## Search over strain along [001] under uniaxial stress for a set mean nearest-neighbour distance in TiS2 (Fd-3m)

Calculations with r2SCAN, run in VASP 6.6.1, are used to find the strain along [001] under uniaxial stress at which TiS2 (Fd-3m) has a mean nearest-neighbour distance of 2.422 Å to within 0.001 Å. Calculations are restricted to -2.4, -1.6, -0.8 and 0 %, with no values in between.

At 0 %, the first result is 2.428 Å. Current value: too high. As stretching a crystal usually moves its atoms apart, the search turns to −0.8 %, which returns 2.422 Å. That is close enough to 2.422 Å, and the search finishes here.